The task is to find the biaxial strain in the (010) plane at which Si2GeN4 (Cc) has a minimum direct gap of 3.07 eV, to within 0.01 eV. The calculations use PBE in GPAW 26.7.0. Only the following settings are available for runs: -1, -0.5, 0, +0.5 and +1 %.

Starting at 0 %, we find 3.22 eV. The value is above the target. With only one run we do not yet know the direction, so we try −1 % and obtain 3.32 eV.

If the value changes linearly, the target lies at about +1.50 %. So we take +1 %, the nearest setting, and find 3.07 eV. This result is close enough to the target of 3.07 eV, and we stop here after three runs.